Using the unnamed code with PBE, we calculate the defect formation energy of 10 silicon vacancies one at a time until one comes within 0.2 eV of 6.2 eV. For reference, the following table lists the outward shift of the neighbours of each candidate, taken from earlier calculations.

| candidate | crystal structure | defect | mean outward shift of neighbours (Å) |
|---|---|---|---|
| Si5Ge3SnC3 | Cm | Si vacancy (site 1 of 5), cell of 23 atoms | 0.2 |
| SiC | R3m | Si vacancy (site 3 of 5), cell of 39 atoms | 0.3 |
| Si5Sn3 | R3m | Si vacancy (site 2 of 5), cell of 31 atoms | −0.2 |
| Zr2HfTiSi4O16 | C2 | Si vacancy (site 1 of 3), cell of 23 atoms | 0.2 |
| Cs3La3Si2I4 | Cc | Si vacancy (site 1 of 2), cell of 23 atoms | 0.2 |
| CoNiSi2 | P2_1 | Si vacancy (next to 4 Co, 3 Ni and 6 Si), cell of 31 atoms | 0.0 |
| NiPdSi2 | P2_1/m | Si vacancy (8-fold site), cell of 31 atoms | 0.0 |
| Si5Ge4Sn | Imm2 | Si vacancy (site 4 of 5), cell of 49 atoms | −0.6 |
| TiSiC2 | R3m | Si vacancy (site 2 of 4), cell of 47 atoms | 1.3 |
| Sr3CaSi8 | R32 | Si vacancy (site 2 of 2), cell of 23 atoms | −0.1 |

Earlier work on silicon vacancies suggests a helpful rule for them: where the outward shift of the neighbours is larger, the defect formation energy is mostly higher as well. This guides the choice.

First up is the Si vacancy in Si5Ge3SnC3, which gives 1.9 eV.

Too low, so a larger outward shift of the neighbours is called for. The next choice is the Si vacancy in SiC, at 0.3 Å, and it yields 6.3 eV.

So this crystal is the one sought, found in two runs.